**Finding the pressure that gives GeBr4 (P2_1/c) the density we want**

The question here is simple: which pressure gives GeBr4 (P2_1/c) a density of 4.414 g/cm³, to within 0.040 g/cm³? We answer it step by step with MACE-MPA-0+D3(BJ) calculations in MACE. Only the following settings are available for the runs: 0, 1, 2 and 3 GPa.

The first run, at 1 GPa, gives 4.016 g/cm³.

So far the value is too low. Since pressure raises the density, the next setting to try is 2 GPa, which gives 4.250 g/cm³.

If we draw a straight line through the last two results, it meets the target at roughly 2.7 GPa. We therefore run at 3 GPa, the closest available setting, and get 4.433 g/cm³.

This is within the tolerance, so the search ends here.